To identify, among 15 crystals that contain germanium, a crystal with a band gap of 3.13 eV to within 0.10 eV, r2SCAN+rVV10 calculations in VASP are carried out for one candidate after another. All structures had been relaxed beforehand at the PBEsol level. The mean atomic mass is already known for every candidate and is listed in the following table.

```
candidate,structure,mean atomic mass (u)
MgGeP2,I-42d,39.72
Zr2HfGeO8,Pmm2,46.80
HfSiGeSnO8,Pm,43.83
Ti2Ni2SiGe,P-4m2,52.31
NbW2MoSi6Ge2,Pm,72.53
GeSnO4,P-42_1m,42.56
MnAgPtGe,F-43m,107.63
GeBiSbS4,I-4m2,75.94
SiGeO4,P2_12_12,27.45
Ni3Pd3Si2Ge,Pm,69.35
Pt2Ge,P6_3/mmc,154.26
NiPtGe,P6_3/mmc,108.80
VGeSnC,P3m1,63.57
SiGeSn4O8,P3m1,50.25
Zn2SiGeN4,P2_1,35.94
```

Which candidate to try is decided with reference to crystals that contain germanium, for which earlier work shows that a higher mean atomic mass is mostly accompanied by a smaller band gap. The calculation for Ni3Pd3Si2Ge, the first candidate, yields 0.00 eV. The value lies below the target, and SiGeO4, whose mean atomic mass of 27.45 u is lower, is tried next. The result is 4.09 eV. A straight line through the last two results puts the target at a mean atomic mass of about 37.28 u. Of the remaining candidates, Zn2SiGeN4 comes nearest (35.94 u), and it gives 3.16 eV. The target of 3.13 eV is matched to within the tolerance, and the search among the crystals stops here.